**Choosing the share of Mg replaced by Ca that gives Mg4CdO5 (Immm) its target lattice parameter a**

The lattice parameter a of Mg4CdO5 (Immm) is to be brought to 3.406 Å, within 0.020 Å, by choosing the share of Mg replaced by Ca. Each run is a MACE-MPA-0 calculation in MACE. Calculations can only be run at the following settings: 0, 25, 50, 75 and 100 %.

Starting at 50 %, the calculation gives 3.207 Å. The value is below the target. With a single run the direction is unknown, so we try 0 %, which gives 3.077 Å. That was the wrong way. Going to the other side, at 75 %, gives 3.318 Å. Continuing in the same direction, at 100 % the result is 3.410 Å. This is within the tolerance of the target, so the search ends here. Exactly 3.406 Å corresponds, by interpolation, to about 98.9 %.